Our candidates are 10 films that contain sulfur. The goal is an electron affinity of 4.3 eV, within 0.1 eV. Each calculation uses HSE06@PBE in GPAW and covers one crystal. We did not relax the structures with the same method. That step was done with r2SCAN. Here is the band gap of each candidate, as found in earlier calculations.

| candidate | crystal structure | film | band gap (eV) |
|---|---|---|---|
| GeSnSeS(11-20) | R3m | 4.0 Å | 1.69 |
| RbYS2(11-20) | R-3m | 4.1 Å | 4.02 |
| Li3AlGa2Se3S3(010) | Cm | 16.5 Å | 2.00 |
| Sr2SeS(110) | P4/mmm | 15.5 Å | 3.39 |
| GaInS3(11-20) | R3c | 9.5 Å | 2.01 |
| InAgS2(010) | Pna2_1 | 8.2 Å | 2.32 |
| Zn2BeSeS2(11-20) | P3m1 | 3.7 Å | 4.30 |
| Cd3SeS2(010) | Imm2 | 12.6 Å | 2.07 |
| CaSO4(100) | Cmcm | 7.0 Å | 7.47 |
| MgCdS2(11-20) | P3m1 | 12.2 Å | 3.25 |

Earlier results for films that contain sulfur link the two properties the opposite way: a larger band gap mostly comes with a smaller electron affinity. This holds for films that contain sulfur, and we use it to guide the choice.

The first candidate is Zn2BeSeS2(11-20). Its electron affinity comes out as 2.7 eV. Too low. The next candidate should have a smaller band gap. We choose GaInS3(11-20), whose band gap is 2.01 eV, and get 5.2 eV. A linear estimate through the last two points gives a band gap of about 2.83 eV. Among the remaining crystals, MgCdS2(11-20) is nearest (3.25 eV). We get 3.7 eV. Draw a straight line through the last two results. It reaches the target near a band gap of 2.75 eV. The closest remaining candidate is InAgS2(010) (2.32 eV), and it gives 4.3 eV. The search is over after four runs: this crystal is the one we were looking for.